The task is to find the strain along [100] under uniaxial stress at which CoIrSiGe (P2_1) has a volume per atom of 13.27 Å³, within 0.01 Å³. The runs use PET-OMat-S in UPET 0.3.1. The calculations can be done at -1.5, -0.75, 0, +0.75 and +1.5 % and at no other setting.

The search begins at +0.75 %, with a result of 13.36 Å³.

Because stretching a crystal usually gives it more volume and the current value is too high, the next setting to try is 0 %. This yields 13.33 Å³.

A straight line through the last two runs reaches the target at about −1.50 %. The nearest available setting is −1.5 %. It gives 13.27 Å³.

The target was 13.27 Å³. This result is within the tolerance, so the search ends.